The question was which of 9 crystals that contain bismuth reaches a formation energy of -0.2024 eV/atom within 0.0060 eV/atom, and we answered it by calculating one candidate at a time with rev-vdW-DF2 in VASP. Earlier calculations give the volume per atom of each candidate, listed below.

```
candidate         volume per atom (Å³)
Ga2BiBr (R3m)                   33.443
GeBi2P2I2 (R-3m)                28.601
AlCoBi2O6 (Pmm2)                12.737
GeBi4Te7 (P-3m1)                33.347
Bi4Te3S3 (R3m)                  30.062
BiSb3Te4Se2 (Pm)                31.373
MnBi2Te2S2 (R3m)                27.098
Bi4Te5Se (R-3m)                 33.751
Bi6Te3Se2S4 (Cm)                29.562
```

Among crystals that contain bismuth, a larger volume per atom has mostly gone with a higher formation energy in earlier results, and this guides which candidate to try.

The search began with Bi6Te3Se2S4, with a result of -0.3221 eV/atom. The result is under the target, so the next choice was BiSb3Te4Se2, with its larger volume per atom of 31.373 Å³. It gives -0.2188 eV/atom. Since the result is too low, we chose GeBi4Te7, whose volume per atom is larger at 33.347 Å³, and obtained -0.2044 eV/atom. This lies within the tolerance around the target of -0.2024 eV/atom, so this crystal is the one sought, found after three runs.